Tuning the mean nearest-neighbour distance of Zn2Cd4TeS5 (P3m1) by pressure

The aim was to find the pressure at which Zn2Cd4TeS5 (P3m1) attained a mean nearest-neighbour distance of 2.4437 Å within 0.0010 Å. Calculations were performed with Stillinger-Weber in LAMMPS. Only the settings 0, 0.5, 1 and 2 GPa were available for the calculations.

The search began at 0 GPa, which gave 2.4630 Å. It is known that pressure usually brings the atoms closer together. As the current value was too high, 0.5 GPa was tried next and yielded 2.4580 Å. Drawing a straight line through the last two points gave an estimate of about 1.93 GPa. The nearest available setting was 2 GPa, which gave 2.4440 Å. The run at 2 GPa gave 2.4440 Å, which met the target of 2.4437 Å, after three runs in total.